Using PBE in GPAW 26.7.0, candidates from 12 films with (010) faces are calculated one after the other until one has a work function within 0.060 eV of 5.177 eV. Earlier calculations already give the mean nearest-neighbour distance of every candidate, listed below.

| candidate | crystal structure | film | mean nearest-neighbour distance (Å) |
|---|---|---|---|
| NbWSi2Ge2(010) | Amm2 | 7.0 Å | 2.600 |
| TaNbAsP(010) | Imm2 | 5.1 Å | 2.520 |
| CuSe2(010) | Pnnm | 9.3 Å | 2.441 |
| NiPtSiGe(010) | P2_1/m | 5.4 Å | 2.327 |
| BaSrBi(010) | Imm2 | 8.0 Å | 3.529 |
| PtGe2(010) | Pnnm | 9.4 Å | 2.504 |
| Ti2Ta3W5(010) | – | 12 Å, Ti at the surface | 2.735 |
| TaWO4(010) | Cmmm | 7.1 Å | 1.969 |
| Ta5WC6(010) | Cmmm | 13.4 Å | 2.172 |
| W3Si4Ge2(010) | Fmm2 | 6.9 Å | 2.551 |
| TiCrO4(010) | Cmmm | 6.5 Å | 1.855 |
| Nb2AsP(010) | Pc | 9.6 Å | 2.516 |

Earlier results for films with (010) faces show that those with a larger mean nearest-neighbour distance mostly have a smaller work function. This guides the choice among the candidates.

1. First candidate: Nb2AsP(010), with a work function of 3.966 eV.
2. Too low. Next is TiCrO4(010), which has a smaller mean nearest-neighbour distance (1.855 Å), giving 6.034 eV.
3. A linear estimate from the last two results places the target near a mean nearest-neighbour distance of 2.129 Å. The closest remaining candidate is Ta5WC6(010) (2.172 Å), which gives 3.777 eV.
4. The linear estimate from the last two results is a mean nearest-neighbour distance of about 1.975 Å. Of the crystals left, TaWO4(010), at 1.969 Å, is nearest, and it gives 5.188 eV.

Found it. This crystal meets the tolerance after four runs.